# Adjustment of pressure to reach the required lattice parameter c of Nb3V2N5 (R-3m)

At which pressure does the lattice parameter c of Nb3V2N5 (R-3m) come to 37.097 Å, within 0.010 Å? PBE calculations in CP2K 2026.2 were used to find out. Runs were possible only at 0, 2, 4 and 6 GPa.

The search started at 2 GPa, which gave 37.172 Å.

Because pressure usually shortens the lattice parameters, and because the value so far was too high, the search continued with 4 GPa. This run gave 37.098 Å. That value lay within the tolerance, and the search was closed.